Which of the crystals of space group P-42m has the heat capacity at 300 K we need

Which of these 11 crystals of space group P-42m has a heat capacity at 300 K of 24.8 J/(K·mol of atoms), to within 0.2 J/(K·mol of atoms)? We work through them one at a time with PBEsol in VASP 6.6.1.

For each candidate, the mean nearest-neighbour distance is known from earlier calculations and is given in the following table.

| candidate | mean nearest-neighbour distance (Å) |
|---|---|
| AlGaIn2N4 | 1.9802 |
| Al2GaInN4 | 1.9446 |
| In4SbAs2P | 2.6247 |
| Ga4SbAs2P | 2.4407 |
| Ag2HgI4 | 2.7919 |
| Al4SbAs2P | 2.4524 |
| Li2HgI4 | 2.7478 |
| AlGa2InAs4 | 2.4854 |
| AlGaIn2As4 | 2.5120 |
| Al2GaInP4 | 2.3920 |
| AlGaIn2Sb4 | 2.7079 |

A useful guide for crystals of space group P-42m: in earlier results, a larger mean nearest-neighbour distance mostly came with a higher heat capacity at 300 K. We choose candidates with this in mind.

1. The first candidate is Ga4SbAs2P. Its heat capacity at 300 K comes out as 23.2 J/(K·mol of atoms).
2. Since we fell short, we look for a larger mean nearest-neighbour distance. In4SbAs2P, at 2.6247 Å, gives 23.7 J/(K·mol of atoms).
3. The result is below the target. We move to a larger mean nearest-neighbour distance and pick Li2HgI4 (2.7478 Å), which gives 24.3 J/(K·mol of atoms).
4. Too low. The next candidate is Ag2HgI4, with a larger mean nearest-neighbour distance of 2.7919 Å, and it gives 24.9 J/(K·mol of atoms).

The result lies within the tolerance, so this crystal is the one we wanted.